## GaIn2Te2Se (Immm): lattice parameter b against pressure

Goal: the pressure where GaIn2Te2Se (Immm)'s lattice parameter b comes to 5.89 Å, within 0.01 Å. Calculations are done with LDA in CP2K 2026.2. Runs are possible only at 0, 1, 2 and 3 GPa.

Start at 0 GPa. The result is 5.99 Å. At this point the value is too high. The next setting follows from a known fact: pressure usually shortens the lattice parameters. So we take 2 GPa. This gives 5.92 Å. A linear estimate from the last two runs gives about 2.9 GPa. The closest setting we can use is 3 GPa. The result is 5.89 Å. This is within the tolerance. The search ends.